Among 16 crystals that contain selenium, one is to be found whose minimum direct gap equals 1.82 eV within a tolerance of 0.05 eV. The candidates are calculated one after another, with revPBE in GPAW. Before the values were computed, the structures were relaxed with PBE. Below, each candidate is listed together with its known mean atomic mass.

```
candidate   structure  mean atomic mass (u)
Mg2ZnCdSe4         Pm                 67.79
Pb6Se5S          C2/m                139.18
Pb2SeS           Pmm2                131.36
Pb5Te2Se3        C2/m                152.81
CaY2Se4        spinel                 76.25
GaInTeSe           C2                 97.78
MgZnCd2Se4        I-4                 78.80
ZnPbSeS          Pmm2                 95.90
Li6Hf2Se7        C2/c                 63.43
GaTlTeSe           C2                120.17
Ba2TaBiSe6      Fm-3m                113.84
Mg2Zn2SeS3       P3m1                 44.32
Zn3CdSe2S2       P3m1                 66.33
BiSbSe3            Cc                113.53
Pb2SeS           R-3m                131.36
Y2Se2S          P-6m2                 73.56
```

Earlier results for crystals that contain selenium show a tendency for a higher mean atomic mass to go with a smaller minimum direct gap, and this tendency guides the search. The first candidate is GaInTeSe, and its minimum direct gap is found to be 0.51 eV. The value lies below the target. A candidate with a lower mean atomic mass is therefore needed, and Mg2Zn2SeS3, with 44.32 u, is calculated, giving 1.84 eV. This crystal meets the target within the tolerance, and no further candidates are examined after two runs.